Matching a required density among crystals with the Heusler structure

Among 13 crystals with the Heusler structure, one with a density of 14.79 g/cm³ to within 0.40 g/cm³ is sought. Each candidate in turn is calculated with PBEsol in the unnamed plane-wave code.

The mean atomic mass of each candidate is already known and is listed below.

| candidate | mean atomic mass (u) |
|---|---|
| LiAl2Pd | 41.8 |
| TaWMo2 | 139.2 |
| AlCu2Ag | 65.5 |
| TaRu2W | 141.7 |
| TaAlNi2 | 81.3 |
| TaNbAl2 | 82.0 |
| Al2RhIr | 87.3 |
| MnInNi2 | 71.8 |
| Li2NdSm | 77.1 |
| LiIn2Sn | 88.8 |
| FeCo2Si | 50.4 |
| LaTiPt2 | 144.2 |
| TiCo2Sn | 71.1 |

Earlier results for crystals with the Heusler structure show that those with a higher mean atomic mass mostly have a higher density. This relation guides the choice among the candidates. First, TiCo2Sn is calculated. Its density comes out as 8.72 g/cm³. Since the value is too low, TaRu2W is chosen next for its higher mean atomic mass of 141.7 u. It yields 15.59 g/cm³. By a linear estimate, a mean atomic mass of about 133.5 u should meet the target. Among the remaining crystals, TaWMo2 lies nearest with 139.2 u. Its result is 14.56 g/cm³. The result agrees with 14.79 g/cm³ within the tolerance, which identifies this crystal as the one sought.